# Finding the strain along [0001] under uniaxial stress that gives Al2PN (R3m) a wanted volume per atom

The task: find the strain along [0001] under uniaxial stress at which Al2PN (R3m) has a volume per atom of 15.23 Å³, to within 0.01 Å³. Each run is a PBE calculation in GPAW. Only the settings -2.25, -1.5, -0.75 and 0 % are available for runs.

We start at 0 % and get 15.35 Å³. The value is too high. Since stretching a crystal usually gives it more volume, the next setting to try is -0.75 %, which gives 15.29 Å³. From the last two runs, a linear estimate puts the target at about -1.50 %. At -1.5 %, the nearest available setting, the result is 15.23 Å³. The search is done: -1.5 % gives 15.23 Å³, close enough to 15.23 Å³. It took three runs.

The following table summarises each run in the order of calculation.

| strain (%) | volume per atom (Å³) |
|---|---|
| 0 | 15.35 |
| -0.75 | 15.29 |
| -1.5 | 15.23 |